Calculations with PBEsol in Quantum ESPRESSO are used to identify the thickness of a film with (001) faces that brings the density of states near the Fermi level of TaNi2 (I4/mmm) to 1.24 states/eV per atom, within 0.03 states/eV per atom. Only the settings 3.9, 7.8, 11.7 and 15.6 Å are accessible to calculation.

At 11.7 Å, the first run produces a value of 0.61 states/eV per atom.
The value falls short of the target, but one run gives no indication of the direction to take. A second run at 7.8 Å gives 0.87 states/eV per atom.
The direction of the last step was correct, but its size was insufficient, so a run at 3.9 Å, beyond the previous setting, follows. It gives 1.26 states/eV per atom.
With this result the target of 1.24 states/eV per atom is met within the tolerance, and the search is complete.

The table that follows lists each run in the order in which it was made.

| thickness (Å) | DOS within 0.2 eV of the Fermi level (states/eV per atom) |
|---|---|
| 11.7 | 0.61 |
| 7.8 | 0.87 |
| 3.9 | 1.26 |